**Finding the pressure that gives MgGeN2 (P3m1) a chosen band gap**

We want the pressure at which MgGeN2 (P3m1) has a band gap of 0.47 eV, give or take 0.01 eV, and find it with PBE in FLEUR MaX-R8.1. The geometries used here come from an earlier relaxation with PBEsol. The runs are restricted to 0, 2, 4, 6 and 8 GPa. No other settings can be used.

The search begins with a run at 0 GPa, giving 0.27 eV. The first setting tried sits at the edge of the range, and the result was too low. Only settings on one side are left to try. 2 GPa comes next and yields 0.34 eV. On a straight line through the two most recent points, the target would be met at about 5.7 GPa. The closest available setting, 6 GPa, gives 0.47 eV. That is close enough to the target of 0.47 eV, and the search stops after three runs.